This search seeks the biaxial strain in the (0001) plane at which the strain normal to the plane of GeSn5C4 (R3m) equals 1.21 % within 0.10 %, computed with rev-vdW-DF2 in VASP. The accessible settings are restricted to -1.5, -0.75, +0.75 and +1.5 %.

The run at +0.75 % returns −0.92 %.

With the value too low, the next step follows from physics: a crystal that is stretched in a plane usually gets thinner across it. Hence −1.5 %, giving 1.28 %.

This meets the target: −1.5 % gives 1.28 %, after two runs in total.

Interpolated, the setting for exactly 1.21 % is about −1.428 %.